Target minimum optical phonon frequency of ZnNi (P4/mmm) and the corresponding biaxial strain in the (001) plane

The question is at which biaxial strain in the (001) plane the minimum optical phonon frequency of ZnNi (P4/mmm) comes to 238.36 cm⁻¹, within 0.50 cm⁻¹. It was answered by calculations with PET-MAD-S 1.6 using UPET 0.3.1. No settings other than 0, +1, +2 and +3 % can be used in the calculations.

The search was begun at 0 %, where 227.37 cm⁻¹ was obtained.

With the first run placed at the end of the range and its value found to be too low, the settings on one side were excluded. The calculation at +1 % followed and gave 230.65 cm⁻¹.

A linear estimate from the last two runs places the target near +3.4 %. The run was made at +3 %, the closest setting available, and gave 238.14 cm⁻¹.

As this falls within the tolerance, no further settings were examined.